I search for the biaxial strain in its plane that brings the mean nearest-neighbour distance of MgPbO2 (single layer) to 2.1832 Å ± 0.0030 Å, calculating with PET-OMat-S in UPET 0.3.1. I can run calculations only at the following settings: 0, +1, +2 and +4 %.

I start at 0 % and obtain 2.1556 Å. Result so far: too low. It is known that stretching a crystal usually moves its atoms apart, which points to +1 %. That run gives 2.1703 Å. The linear estimate from the last two runs is about +1.9 %. I run the closest setting, +2 %, and get 2.1848 Å. This meets the target within the tolerance, which ends the search after three runs.

The table below lists every run described above, in the order I made them.

<table>
<tr><th>strain (%)</th><th>mean nearest-neighbour distance (Å)</th></tr>
<tr><td>0</td><td>2.1556</td></tr>
<tr><td>1</td><td>2.1703</td></tr>
<tr><td>2</td><td>2.1848</td></tr>
</table>